The search covers 8 crystals of space group Cm that contain tin and seeks a mean nearest-neighbour distance of 2.4577 Å, within 0.0200 Å. Each step is one PBEsol calculation in VASP. Each candidate's mean atomic mass, known in advance, is given below.

| candidate | mean atomic mass (u) |
|---|---|
| Si3Sn2 | 64.3 |
| In2Sn2Se5 | 95.8 |
| Si3Ge5Sn4 | 76.9 |
| SnPb3Te2Se2 | 144.2 |
| GeSn4Te2S3 | 89.9 |
| Si21Ge2Sn | 35.6 |
| Si2Ge2Sn | 64.0 |
| InAuSn | 143.5 |

Guide: among crystals of space group Cm that contain tin, earlier results link a higher mean atomic mass with a larger mean nearest-neighbour distance in most cases. The search starts with Si2Ge2Sn, which gives 2.4374 Å. To raise the result, the next crystal has a higher mean atomic mass: Si3Sn2, 64.3 u, giving 2.4640 Å. This crystal meets the target 2.4577 Å, and the search ends.